At what share of Mg replaced by Be does the volume per atom of Mg2C (antifluorite) come to 12.50 Å³ (within 0.30 Å³)? To find out, we ran r2SCAN+D3(BJ) calculations in GPAW 26.7.0. Only a fixed set of settings is available for runs, namely 0, 25, 50, 87.5 and 100 %.

At 25 %, the first calculation gives 11.60 Å³.
That falls short of the target. To see which way to go we need a second run, at 50 %, and it gives 9.82 Å³.
That moved away from the target, so we switch to the other side and try 0 %. The result is 13.07 Å³.
Between the neighbouring settings 0 % and 25 %, the result passes 12.50 Å³, but neither run is close enough to count. The best we have is 0 %, with 13.07 Å³. If the result changed linearly between the two, the target would be reached at about 10 %.